Finding the shear strain between [110] and [001] at which SiGe (zinc blende) has a desired mean nearest-neighbour distance

Calculations with TPSS in VASP 6.6.1 were used to locate the shear strain between [110] and [001] at which the mean nearest-neighbour distance of SiGe (zinc blende) came to 2.422 Å, within 0.001 Å. Only the settings 0, +1.8, +3.6 and +5.4 % were available for the calculations.

A first calculation was performed at +1.8 % and yielded 2.411 Å.

With the value below the target and only one run available, the direction was unknown. A second run at 0 % gave 2.421 Å. This met the target of 2.422 Å within the tolerance, completing the search after two runs.